A wanted minimum optical phonon frequency and where to find it among crystals of space group P3m1 that contain chlorine

Our task is to find, among 10 crystals of space group P3m1 that contain chlorine, a crystal with a minimum optical phonon frequency of 55.84 cm⁻¹, within 2.00 cm⁻¹. Each candidate is calculated in turn with PBE, using VASP 6.6.1.

Each candidate's volume per atom is already available from earlier calculations, and the table below sets these values out.

| candidate | volume per atom (Å³) |
|---|---|
| LiCuCl2 | 20.406 |
| CuAgCl2 | 23.210 |
| Cd2PCl | 29.369 |
| Cu2AsCl | 19.163 |
| InAgPCl | 27.202 |
| LiAgBrCl | 26.370 |
| Pb2SbCl | 37.740 |
| CsAu3AsCl | 33.259 |
| CsAu3PCl | 32.764 |
| LiAgCl2 | 24.283 |

For crystals of space group P3m1 that contain chlorine, earlier results suggest that the volume per atom and the minimum optical phonon frequency tend to move in opposite directions: a larger volume per atom mostly comes with a lower minimum optical phonon frequency. This helps us choose among the candidates.

We start with CsAu3PCl, whose minimum optical phonon frequency comes out as 15.69 cm⁻¹. As the last result is too low, we pick Cu2AsCl, whose volume per atom of 19.163 Å³ is smaller, and find 55.00 cm⁻¹. The result lies close enough to the target of 55.84 cm⁻¹, and this crystal is therefore the one sought.